The task is to determine at which share of Zn replaced by Mg the band gap of ZnO (rock salt) comes to 2.80 eV within 0.10 eV. Each run is an r2SCAN calculation in VASP. The crystal structures used here had been relaxed beforehand with another method, PBEsol. We are restricted to the settings 0, 12.5, 62.5, 75 and 100 %, and no other runs can be performed.

At 75 %, the starting point, the result is 2.99 eV. That lies too high, but with only one result we cannot yet tell which way to move. A second run at 12.5 % gives 1.75 eV.

The straight line through the two latest runs meets the target at about 65 %. Taking the nearest available setting, 62.5 %, we find 2.73 eV. The result is within the tolerance of the target, so we stop here, having made three runs.